## The biaxial strain in the (001) plane at which Si2N2O (Cmc2_1) reaches a given mean nearest-neighbour distance

We seek the biaxial strain in the (001) plane at which Si2N2O (Cmc2_1) has a mean nearest-neighbour distance of 1.6971 Å, to within 0.0010 Å, and determine it with PBE calculations in GPAW 26.7.0. For this question the available settings are -2.4, -1.2, 0, +1.2 and +2.4 %, and the answer must be drawn from among them.

A first calculation at 0 % yields 1.6852 Å. It helps here to recall that stretching a crystal usually moves its atoms apart. The value obtained so far is too low, so the next run uses +1.2 %, on the side this indicates, and yields 1.6908 Å. Drawing a straight line through the last two results, we expect the target at about +2.5 %. The closest setting we can use is +2.4 %. It gives 1.6975 Å. This lies within the tolerance of the target, so the search ends after three runs.